This section asks what biaxial strain in the (001) plane brings the Fermi velocity of TaAl3 (I4/mmm) to 3.104 ×10⁵ m/s. A tolerance of 0.010 ×10⁵ m/s applies, and the calculations use BEEF-vdW in VASP 6.6.1. Calculations are available only at -1, 0, +1 and +2 %.

A first run at -1 % gives 3.331 ×10⁵ m/s. The first run used an extreme setting, and its value was too high. Only settings on one side therefore remain. The next run uses +1 %. It gives 3.135 ×10⁵ m/s.

The right direction is now known, but more is needed. The next run at +2 % gives 3.068 ×10⁵ m/s. A linear interpolation between the results for +1 % and +2 % reaches the target of 3.104 ×10⁵ m/s at about +1.5 %. That point lies between two available settings. Neither of them meets the tolerance. The closest result is 3.135 ×10⁵ m/s, for +1 %.